Target: a basal-plane lattice thermal conductivity at 300 K of 8.0 W/(m K) for ZrO2 (P4_2/nmc), within 0.3 W/(m K). Setting to vary: pressure. Each value is calculated with PBEsol in Quantum ESPRESSO 7.5. Only 0, 2.5, 5 and 7.5 GPa can be used as settings.

We start at 0 GPa. The result is 6.1 W/(m K). As the first run was made at an end of the range and fell short, there is just one direction left to explore. Trying 5 GPa gives 8.8 W/(m K). The linear estimate from the last two runs is about 3.5 GPa. We take 2.5 GPa, the closest available setting. The result is 7.4 W/(m K). Result: no setting works. 2.5 GPa and 5 GPa sit next to each other and bracket 8.0 W/(m K). Neither is close enough. The nearest is 2.5 GPa at 7.4 W/(m K). Interpolating linearly between them gives about 3.6 GPa.